# Which biaxial strain in the (0001) plane puts the band gap of MgCdSiGeO6 (R3) where I want it

I want to find the biaxial strain in the (0001) plane at which the band gap of MgCdSiGeO6 (R3) reaches 2.912 eV, within 0.050 eV, using PBEsol calculations in CP2K. I used structures relaxed beforehand with r2SCAN. The settings open to me are -3, -1.5, 0, +1.5 and +3 %, and nothing else.

The first run, at 0 %, gives 3.046 eV.

The value is above the target. To find out which way to move, I ran +1.5 %, which gives 2.816 eV. End of search, no setting found. The results for the neighbouring settings 0 % and +1.5 % bracket 2.912 eV, yet both miss the tolerance. Best is +1.5 %, giving 2.816 eV. By linear interpolation the target would sit near +0.9 %.